**Finding the share of P replaced by C that gives TaNbP2 (Pmm2) a chosen volume per atom**

This search looks for the share of P replaced by C at which the volume per atom of TaNbP2 (Pmm2) equals 12.33 Å³, to within 0.20 Å³. All runs are done with PBE in GPAW 26.7.0. A run can be set up at 0, 12.5, 62.5, 87.5 and 100 %, but not at any other setting.

A first run at 0 % gives 15.99 Å³.

The first run used a setting at one end of the range, and its result was too high. Only settings on one side of it remain. The next run uses 12.5 % and gives 15.48 Å³.

A straight line through the last two runs reaches the target at about 90 %. The nearest available setting is 87.5 %, which gives 12.20 Å³.

That meets the target within the tolerance, so the search finishes with three runs.